### Finding a target volume per atom among crystals that contain calcium

Among 10 crystals that contain calcium, I searched for a volume per atom of 25.6 Å³ within 0.6 Å³, running PBEsol in VASP 6.6.1 for one candidate at a time. The mean atomic mass of each candidate is already known:

| candidate | mean atomic mass (u) |
|---|---|
| Ca2InAg (Amm2) | 76 |
| Ca2Zn2SO3 (Pmm2) | 36 |
| Ca3Ag (Cu3Au type) | 57 |
| SrCaSn2O6 (Amm2) | 46 |
| CaVCrO4 (Imma) | 30 |
| CaNbNO2 (P4mm) | 36 |
| CaZr2PbO6 (P4mm) | 53 |
| CaLiAlCu (F-43m) | 34 |
| SrCaFeBiO6 (F-43m) | 49 |
| CaAl2Se4 (I-4) | 59 |

Previous results for crystals that contain calcium say that a higher mean atomic mass mostly means a larger volume per atom, at least within this group. The search relies on that. Starting with CaLiAlCu, the volume per atom comes out as 18.0 Å³. The result is too low. SrCaFeBiO6, whose mean atomic mass is 49 u and so higher, gives 13.1 Å³. SrCaFeBiO6 goes the wrong way relative to the trend. Mean atomic mass alone does not decide the outcome. Since the value is too low, a higher mean atomic mass is needed. Ca2InAg, with 76 u, gives 27.5 Å³. Too high, so next a crystal with a lower mean atomic mass: CaAl2Se4 (59 u), which gives 25.3 Å³. CaAl2Se4 meets the target with 25.3 Å³, after four runs.